The question here is what pressure brings the density of Ge3Sn4 (C2/m) to 7.16 g/cm³, within 0.04 g/cm³. Runs with PBE in GPAW are used to find it. The data set contains runs for 0, 2, 4, 6 and 8 GPa, and for no other settings.

Starting at 0 GPa, the calculation gives 6.44 g/cm³. At this point the value is too low. The search continues on the side given by the fact that pressure raises the density, which leads to 4 GPa and a result of 6.94 g/cm³. Following a straight line through the two most recent runs, the target would be met at roughly 5.8 GPa. At 6 GPa, the nearest setting, the result is 7.14 g/cm³. This is within the tolerance, and the search ends after three runs.